## A chosen density for ZrHf2O6 (P-3m1), reached by varying the pressure

We look for the pressure that brings the density of ZrHf2O6 (P-3m1) to 9.168 g/cm³ (tolerance 0.030 g/cm³), calculating with PBE in VASP. Keep in mind that runs are restricted to 0, 5, 10 and 15 GPa.

At 15 GPa, the result is 9.659 g/cm³. We are too high at the moment. Since pressure raises the density, 5 GPa is the sensible next step. It comes out at 9.329 g/cm³.

Going by a straight line through the last two results, the target should be near 0.1 GPa. At 0 GPa, the nearest setting, we get 9.149 g/cm³. Good enough. The search is finished.